For HgTe (zinc blende), the pressure was varied to bring the mean nearest-neighbour distance to 2.8093 Å, within 0.0040 Å. Each run was a PBE+D3 calculation in CP2K 2026.2. For this question, the available settings were 0, 1, 2, 3 and 4 GPa, and each run used one of these values.

The search began at 3 GPa, with a result of 2.7915 Å. At this point the value was too low. From physics, pressure usually brings the atoms closer together. Following this, 2 GPa was run next and gave 2.8095 Å. This was within the tolerance of the target, so the search ended. Interpolating between the runs, exactly 2.8093 Å would have been reached at about 2.01 GPa.